### Matching a wanted Debye temperature within crystals that contain tin: a computational search

Among 11 crystals that contain tin, we look for a Debye temperature of 557.28 K, allowing 20.00 K. Candidates are calculated one after another with PET-MAD-S 1.6 in UPET 0.3.1. For all candidates, the mean atomic mass is known in advance:

| candidate | structure | mean atomic mass (u) |
|---|---|---|
| Si3Ge2SnN8 | Pm | 32.88 |
| ZnSnSbAs | I2_12_12_1 | 95.19 |
| CaSnSe2 | P4/mmm | 79.18 |
| Pt3Sn | Cu3Au type | 175.99 |
| ZnBeGeSnP4 | Aem2 | 48.70 |
| SnS | rock salt | 75.38 |
| Si7Sn | P-43m | 39.41 |
| Na2HgSnTe2S2 | Fmm2 | 85.58 |
| CuAu3Sn4 | P-3m1 | 141.16 |
| CdSn2Pb3S6 | Pm | 96.98 |
| BeAg2SnSe4 | I-42m | 82.42 |

Earlier results for crystals that contain tin show that those with a higher mean atomic mass mostly have a lower Debye temperature, which guides our choice among them.

The first result, for CdSn2Pb3S6, is 203.30 K.

The result is below the target. Next is Si3Ge2SnN8, with a lower mean atomic mass of 32.88 u, giving 631.83 K.

Drawing a straight line through the latest two results gives a mean atomic mass of about 44.03 u. We calculate Si7Sn (39.41 u) and obtain 467.88 K.

We stop the search after three runs. Our results indicate a mean atomic mass in the range from 32.88 u to 39.41 u for the wanted crystal, aiming at 557.28 K. None of the candidates not yet tried falls within this window. Si3Ge2SnN8's result, 631.83 K, came closest.